Calculations with PBEsol, run in the unnamed code, are used here to find the biaxial strain in the plane normal to [001] that brings the volume per atom of InAs (zinc blende) to 28.06 Å³ within 0.05 Å³. The search is confined to -3, -2.5, -2, -1.5, -1, -0.5, 0 and +0.5 %, as these are the only settings at which runs can be made.

Starting at 0 %, the calculation gives 28.20 Å³.

The result so far is too high, and physics points the way: stretching a crystal usually gives it more volume. Moving accordingly to -1 % gives 27.94 Å³.

Going by a straight line through the last two runs, the target should be near -0.54 %. The nearest setting, -0.5 %, produces 28.07 Å³.

That meets the target within the tolerance, so no further runs are needed.

The table below lists every run described above, in the order in which it was made.

| strain (%) | volume per atom (Å³) |
|---|---|
| 0 | 28.20 |
| -1 | 27.94 |
| -0.5 | 28.07 |